Among 13 crystals that contain ruthenium, we look for one with a density of states near the Fermi level of 1.100 states/eV per atom, within 0.050 states/eV per atom. We calculate candidates one by one with WC in FLEUR. The calculations start from crystal structures that PBEsol has already relaxed.

The table lists the mean atomic mass of each candidate, which we already know.

```
candidate  structure  mean atomic mass (u)
PtRu3           R-3m                124.57
TiIrRu2       P4/mmm                110.56
CoRu       CsCl type                 80.00
NiPtRu2         C2/m                113.98
NbAlRu2      Heusler                 80.51
La2AlRuO6     P4/mmm                 50.19
TaRu       CsCl type                141.01
NiRu2         I4/mmm                 86.94
TiGaRu2       P4/mmm                 79.93
Co3Ni2Ru        Pmmm                 65.88
Al2CoRu       P4/mmm                 53.49
NbRuGe2        I-4m2                 84.81
ZnRu2Si       P4/mmm                 73.90
```

Among crystals that contain ruthenium, a higher mean atomic mass mostly goes with a higher density of states near the Fermi level, according to earlier results. This guides our next pick.

1. We begin the search with NbRuGe2 and obtain 0.745 states/eV per atom.
2. The result falls short, so we pick TiIrRu2, whose mean atomic mass is higher at 110.56 u. We obtain 1.109 states/eV per atom.

With this crystal the search is complete after two runs, since it is the one we are looking for.